We seek the biaxial strain in the (100) plane for which the band gap of Si2N2O (Cmc2_1) equals 5.0 eV within 0.1 eV. The calculations are done with r2SCAN using Quantum ESPRESSO. The crystal structures were relaxed beforehand with PBEsol. Only the settings 0, +1, +2 and +3 % were available for the runs.

At 0 %, the calculation yields 5.4 eV.

Since the first setting lies at one end of the range, a result that is too high leaves only one side open. The search moves to +2 %. This run gives 5.2 eV.

The last change helped but was not enough. The next setting is +3 %, which gives 5.0 eV.

The tolerance is met, and the search stops after three runs.